# Target minimum direct gap among crystals of space group R3m

We look among 13 crystals of space group R3m for a minimum direct gap of 1.259 eV within 0.100 eV, calculating one candidate after another with HSE06 in VASP. The crystal structures were relaxed beforehand with PBE+D3(BJ).

Candidates with their known mean atomic mass:

| candidate | mean atomic mass (u) |
|---|---|
| Al2SeS | 41.2 |
| WTeS | 114.5 |
| BiSb3Te5S | 124.4 |
| SiPbP2 | 74.3 |
| TaVMo2O11 | 40.0 |
| Bi2Te2Se | 150.4 |
| ZnSiN2 | 30.4 |
| LaYGeI2 | 110.8 |
| BiAsTeSe2 | 113.9 |
| CeZrS2O2 | 54.6 |
| CuHClF | 29.8 |
| BiAsTe2S | 114.2 |
| InSbTeSe2 | 104.4 |

In earlier results for crystals of space group R3m, mean atomic masses and minimum direct gaps mostly move in opposite directions, a higher mean atomic mass going with a smaller minimum direct gap. This guides the choice.

For SiPbP2, tried first, the minimum direct gap comes out at 1.660 eV. Too high, hence LaYGeI2, with mean atomic mass 110.8 u, which is higher. It gives 0.887 eV. A straight line through the last two results puts the target at a mean atomic mass of about 93.2 u. Nearest among those left is InSbTeSe2 (104.4 u), which gives 1.220 eV. The result meets 1.259 eV within the tolerance, and this crystal is the one looked for.